**Finding the strain along [110] under uniaxial stress that gives Ba2TiSnO6 (P4/mmm) the volume per atom we want**

Which strain along [110] under uniaxial stress gives Ba2TiSnO6 (P4/mmm) a volume per atom of 13.40 Å³, to within 0.02 Å³? We find out by calculating with PBEsol in VASP 6.6.1. The runs are limited to 0, +1.5, +3 and +4.5 %, and nothing in between.

The first run, at 0 %, gives 13.29 Å³. Right now we are too low. Here the physics helps: stretching a crystal usually gives it more volume. That points us to +1.5 %, which gives 13.40 Å³. That is within the tolerance, so we stop here after two runs.